Share of Se replaced by S as a means to set the density of ZnCd2TeSe2 (Cm)

PBEsol calculations with the unnamed code locate the share of Se replaced by S giving ZnCd2TeSe2 (Cm) a density of 5.7 g/cm³ (tolerance 0.1 g/cm³). The accessible settings are restricted to 0, 37.5, 62.5, 87.5 and 100 %.

The first run, at 62.5 %, gives 5.4 g/cm³. This is too low, and one run does not show the direction, so a second run follows at 100 %. It gives 5.2 g/cm³.

The linear estimate is about 6 %. Its nearest available setting, 0 %, returns 5.7 g/cm³. The result lies within tolerance, so the search stops after three runs.

All runs described above are listed below in the order performed.

```json
[
  {"share replaced (%)": 62.5, "density (g/cm³)": 5.4},
  {"share replaced (%)": 100, "density (g/cm³)": 5.2},
  {"share replaced (%)": 0, "density (g/cm³)": 5.7}
]
```